The candidates are 10 films that contain aluminium. The goal is an electron affinity of 3.534 eV, within 0.070 eV. We calculate the electron affinity of one candidate after another, with LDA in SIESTA. All structures had been relaxed with r2SCAN first. That is a different method from the one used here. Each candidate has a known band gap from earlier calculations. See the table.

| candidate | crystal structure | film | band gap (eV) |
|---|---|---|---|
| AlGaSbAs(11-20) | P3m1 | 4.2 Å | 1.617 |
| TaAlO4(100) | C2/m | 11.6 Å | 3.795 |
| AlGaPN(11-20) | P3m1 | 5.2 Å | 1.074 |
| YAlO3(11-20) | R-3c | 5.3 Å | 4.058 |
| ScAlN2(010) | Pna2_1 | 13.7 Å | 2.712 |
| Al2PN(11-20) | P3m1 | 6.9 Å | 1.492 |
| AlGa2SbAs2(11-20) | P3m1 | 4.1 Å | 1.575 |
| Li3AlGa2Se3S3(010) | Cm | 5.5 Å | 1.462 |
| AlN(110) | rock salt | 15.7 Å | 1.257 |
| Al2Ga3Sb4As(100) | Imm2 | 8.6 Å | 0.541 |

The rule for films that contain aluminium is simple. A larger band gap mostly comes with a smaller electron affinity. So band gap guides the search.

YAlO3(11-20) is calculated first. Its electron affinity is 2.473 eV. Below the target. The next candidate, ScAlN2(010), has a smaller band gap of 2.712 eV. It gives 2.015 eV. The result for ScAlN2(010) moved away from the target. This goes against the rule of thumb. So the band gap is not all that counts. The search goes on. Being below the target, this result points to a crystal with a smaller band gap. Al2Ga3Sb4As(100), whose band gap is 0.541 eV, gives 4.244 eV. From the last two results, a straight line points to a band gap near 1.233 eV. AlN(110) is nearest among the rest, at 1.257 eV. It gives 3.525 eV. So this is the crystal we wanted. It meets 3.534 eV.